# Finding the biaxial strain in the (110) plane that gives SiO2 (Fd-3m) the strain normal to the plane we want

Which biaxial strain in the (110) plane gives SiO2 (Fd-3m) a strain normal to the plane of 2.0 %, to within 0.2 %? We find out by calculating with BKS in LAMMPS. Here the calculations cover -2, -1, +1 and +2 % and no other settings.

At +2 %, our first calculation gives -1.8 %.

Right now we are too low. Here the physics helps: a crystal that is stretched in a plane usually gets thinner across it. That points us to +1 %, which gives -0.9 %.

If we draw a straight line through the last two points, it reaches the target near -2.2 %. We run the closest available setting, -2 %, and get 1.9 %.

That is within the tolerance, so we stop here after three runs.